Finding the pressure that gives CoNi4Cu2Pt (P3m1) a chosen density

For CoNi4Cu2Pt (P3m1), we search for the pressure that brings the density to 11.27 g/cm³, accepting any result within 0.02 g/cm³. All runs use PBEsol in VASP 6.6.1. Runs are available at 0, 2.5, 5 and 7.5 GPa and at no other settings.

Starting at 0 GPa, we get a result of 11.14 g/cm³. The value obtained so far is too low. Since pressure raises the density, the next run uses 5 GPa, which gives 11.39 g/cm³. A straight line through the last two runs reaches the target at about 2.6 GPa. The nearest available setting is 2.5 GPa, which gives 11.27 g/cm³. This is within the tolerance, so the search is complete.